Target: a mean nearest-neighbour distance of 3.0526 Å for PbSe (rock salt), within 0.0010 Å. Variable: biaxial strain in the (110) plane. Method: PBEsol in Quantum ESPRESSO 7.5. The calculations can be done at -0.8, 0, +0.8 and +1.6 % and at no other setting.

Start at 0 %. Result: 3.0494 Å. Because stretching a crystal usually moves its atoms apart and the current value is too low, the next setting to try is +0.8 %. This yields 3.0527 Å. The value 3.0527 Å at +0.8 % is within tolerance. The search ends after two runs. Exactly 3.0526 Å lies at roughly +0.776 %, by interpolation between the runs.